Target: a volume per atom of 25.56 Å³ for PtSnTe2S2 (P2/m), within 0.09 Å³, set by biaxial strain in the (001) plane. Runs use rev-vdW-DF2 in VASP. The accessible settings are limited to -2.4, -1.2, 0, +1.2 and +2.4 %.

At 0 %, the first result is 25.00 Å³.

Because stretching a crystal usually gives it more volume, a value that is too low calls for a move to +2.4 %. That setting gives 25.80 Å³.

A straight line through the last two runs reaches the target at about +1.7 %. The nearest available setting, +1.2 %, gives 25.37 Å³.

Between the neighbouring settings +1.2 % and +2.4 %, the results pass the target 25.56 Å³ without either coming within the tolerance. Setting +1.2 % comes closest, with 25.37 Å³. By linear interpolation the target would be reached at about +1.7 %.